Find which of 9 crystals that contain mercury has a Young's modulus within 0.80 GPa of 72.06 GPa. Each candidate is calculated in turn, using Stillinger-Weber in LAMMPS.

For reference, earlier calculations provide the volume per atom of every candidate:

```
candidate      structure  volume per atom (Å³)
Cd4Hg4TeSe4S3        R3m                27.496
CdHg2Se3              Cm                27.998
Zn7HgTe2S6          P3m1                22.771
Cd5Hg3Te6SeS          P1                31.821
Hg3Te2Se            P3m1                31.771
ZnCdHg2S4          P-42m                23.691
Hg3SeS2               Cc                26.083
Cd3HgTe3S           Pmm2                31.383
CdHg4S5              R3m                25.070
```

For crystals that contain mercury, earlier results show the Young's modulus is mostly lower where the volume per atom is larger. That points the way. The first candidate is Zn7HgTe2S6. Its Young's modulus comes out at 93.15 GPa. Too high, so CdHg2Se3 is tried next, with its larger volume per atom of 27.998 Å³. Result: 59.09 GPa. Linearly, the target corresponds to a volume per atom of about 26.008 Å³. Among the remaining crystals, Hg3SeS2, with 26.083 Å³, is nearest. It gives 59.61 GPa. Too low, so ZnCdHg2S4 is tried next, with its smaller volume per atom of 23.691 Å³. Result: 72.80 GPa. That matches the target within the tolerance, and the search is complete after four runs.